# Search over biaxial strain in the (001) plane for a target density of SiO2 (C2)

The aim is a density of 1.85 g/cm³ for SiO2 (C2), within 0.01 g/cm³, and the biaxial strain in the (001) plane needed for it is determined by calculation (PBE, VASP 6.6.1). The runs are limited to -2, -1, 0, +1 and +2 %, and no other settings can be calculated.

A first run was made at +1 %, giving 1.88 g/cm³.

It is known that stretching a crystal usually lowers its density. As the current value is too high, +2 % is chosen for the next run, and a value of 1.85 g/cm³ is obtained.

The tolerance is met, so the search is ended here.